Target: a minimum direct gap of 0.4 eV, within 0.1 eV, among 11 crystals that contain aluminium. Calculations run one candidate at a time, with PBEsol+D3 in GPAW. Volume per atom of each candidate, from earlier calculations:

| candidate | volume per atom (Å³) |
|---|---|
| Al2PBr (R3m) | 25.0 |
| GaAlP2 (P-4m2) | 20.3 |
| AlGaSbAs (R3m) | 25.3 |
| AlIn2As3 (I-4m2) | 25.7 |
| GaAlP2 (Pmn2_1) | 20.3 |
| AlGa3As2P2 (Cm) | 21.4 |
| GaAlSb2 (P-4m2) | 28.4 |
| MgAlGaSe4 (I-4) | 24.2 |
| AlN (wurtzite) | 10.4 |
| AlGa2N3 (Cm) | 11.3 |
| AlIn2Sb2As (I-4m2) | 29.8 |

Earlier results for crystals that contain aluminium show that those with a larger volume per atom mostly have a smaller minimum direct gap. This guides the choice.

1. First candidate: GaAlP2 (Pmn2_1), with a minimum direct gap of 1.5 eV.
2. Since the value is too high, AlIn2As3 is tried next for its larger volume per atom of 25.7 Å³. It gives 0.4 eV.

That matches the target of 0.4 eV within the tolerance. Search done after two runs.